## The mean nearest-neighbour distance of Al5Co2 (P6_3/mmc) as a function of biaxial strain in the (0001) plane

We want to find the biaxial strain in the (0001) plane at which the mean nearest-neighbour distance of Al5Co2 (P6_3/mmc) comes to 2.346 Å, to within 0.005 Å, and use PBEsol calculations in Quantum ESPRESSO for this purpose. It is worth keeping in mind that the runs are limited to a fixed set of settings, namely -3, -1.5, 0, +1.5 and +3 %.

At 0 %, the starting point, the result is 2.366 Å. As stretching a crystal usually moves its atoms apart, and the present value is too high, the search moves towards −3 %. With this setting we obtain 2.322 Å.

Drawing a straight line through the last two results, we expect the target near −1.4 %. We run the closest available setting, −1.5 %, and obtain 2.343 Å. This is within the tolerance of the target, so the search ends here.

The runs described above are listed in the next table in the order in which they were made.

```
strain (%),mean nearest-neighbour distance (Å)
0,2.366
-3,2.322
-1.5,2.343
```